# Search over pressure for a specified mean nearest-neighbour distance of NbC (rock salt)

The task is to find the pressure at which the mean nearest-neighbour distance of NbC (rock salt) reaches 2.244 Å, to within 0.001 Å. Calculations with PET-MAD-S 1.6 in UPET 0.3.1 are used to answer it. Calculations can only be run at the following settings: 0, 1.5, 3 and 4.5 GPa.

We began at 0 GPa, which gives 2.250 Å.

Because pressure usually brings the atoms closer together, a value that is too high points towards 1.5 GPa. That setting is run next and yields 2.244 Å.

The result is within tolerance of the target of 2.244 Å, and the search closes here.